At which strain along [100] under uniaxial stress does the band gap of Ge8TeSe5S2 (Pm) come to 0.711 eV, within 0.008 eV? We answer this with rev-vdW-DF2 calculations in Quantum ESPRESSO. Calculations are available only at -2, -1, 0, +1 and +2 %.

The first run, at 0 %, gives 0.663 eV.

This is below the target, and a single run does not show which way to move, so a second run is made at +1 %. It gives 0.708 eV.

The result meets the target of 0.711 eV within the tolerance, ending the search after two runs.